Searching crystals of three elements for a wanted value of density

We searched among 12 crystals of three elements for one with a density of 12.5 g/cm³, within 0.3 g/cm³, calculating the density of one candidate at a time with PBEsol in the unnamed code. We already had the mean atomic mass for all candidates, as shown in the table.

```
candidate  structure  mean atomic mass (u)
Er2Si2O7        C2/m                    46
Ge7SnC4           Cm                    56
NbMn2Ge         Ama2                    69
ZrSi2N4         Imma                    29
GeSnC2         P-4m2                    54
NiIr2Si6      I4/mmm                    68
Si2GeC        Pmn2_1                    35
Cu2AgPt         P4mm                   108
AlIn3As4       P-43m                    84
GdGa3O6         C2/m                    46
Ge3CO8            C2                    30
Co2Ni2Pt         R3m                    86
```

The choice was guided by earlier results for crystals of three elements: among them, a higher mean atomic mass mostly came with a higher density.

For the first candidate, ZrSi2N4, the calculation gave 4.8 g/cm³. Since the value was below the target, the search moved to a higher mean atomic mass with Co2Ni2Pt, at 86 u, which gave 12.3 g/cm³. The value was close enough to 12.5 g/cm³, and the search stopped with this crystal.